This memo tracks a search on Al2Ga2InP5 (R3m). The biaxial strain in the (11-20) plane is varied until the strain normal to the plane is -1.48 % within 0.20 %. All runs use PET-MAD-S 1.6 in UPET. The run grid is fixed at -3, -1.5, +1.5 and +3 %. Points between these settings cannot be run.

The first run is at -1.5 %. It gives 0.93 %. The value so far is too high. Since a crystal that is stretched in a plane usually gets thinner across it, the next setting is +3 %. It gives -1.56 %. This is within the tolerance. The search ends after two runs. By interpolation, the setting for exactly -1.48 % is about +2.86 %.